### On the share of Co replaced by Pt required for a given mean nearest-neighbour distance in Ti3Co3Si2Ge (P-62m)

The aim is to find the share of Co replaced by Pt at which Ti3Co3Si2Ge (P-62m) has a mean nearest-neighbour distance of 2.397 Å, to within 0.001 Å. Calculations were carried out with PBEsol in VASP 6.6.1. Runs can be carried out at 0, 33.3, 66.7 and 100 % and at no other settings.

The search begins at 100 %, where the result is 2.493 Å. The value from the first run, taken at an end of the range, was too high. Since the search cannot go further in that direction, it proceeds to 66.7 %, where the value is 2.414 Å. Since the last change was in the correct direction but insufficient, 33.3 % is tried next and yields 2.397 Å. The run at 33.3 %, giving 2.397 Å, lies within the tolerance, which ends the search after three runs.